Sifting through films that contain oxygen for a given electron affinity

Calculations with PBEsol in GPAW are made one candidate at a time, to find which of 11 films that contain oxygen has an electron affinity of 3.43 eV, within 0.10 eV. The atoms sit where a prior relaxation with PBE placed them. Earlier calculations already give the band gap of each candidate, as the table shows.

| candidate | crystal structure | film | band gap (eV) |
|---|---|---|---|
| MgSiO3(001) | C2/c | 9.9 Å | 2.825 |
| CaV2O6(110) | C2/m | 13.8 Å | 2.367 |
| TiGeO4(010) | Cmmm | 9.8 Å | 0.568 |
| SiO2(110) | C222_1 | 13.2 Å | 1.615 |
| TaNO(001) | P2_1/c | 10.3 Å | 1.803 |
| InGaZnO4(11-20) | R3m | 8.4 Å | 1.230 |
| MgBeO2(11-20) | P3m1 | 4.5 Å | 3.265 |
| TiO2(001) | I4_1/amd | 7.3 Å | 1.550 |
| Zr2WO6(010) | – | 8 Å, W at the surface | 1.326 |
| GeSnO4(010) | P2_1/c | 9.9 Å | 0.951 |
| HfO2(001) | P2_1/c | 13.2 Å | 3.736 |

Guided by earlier results for films that contain oxygen, the search relies on the finding that those with a larger band gap mostly show a smaller electron affinity. First up is MgBeO2(11-20), with a result of 2.25 eV. To bring the value up, a crystal with a smaller band gap is chosen: CaV2O6(110), at 2.367 eV. It gives 4.89 eV. The last two points suggest, along a straight line, a band gap near 2.864 eV. Among those left, MgSiO3(001) is closest at 2.825 eV, and its result is 3.36 eV. This crystal fits, and the search ends here.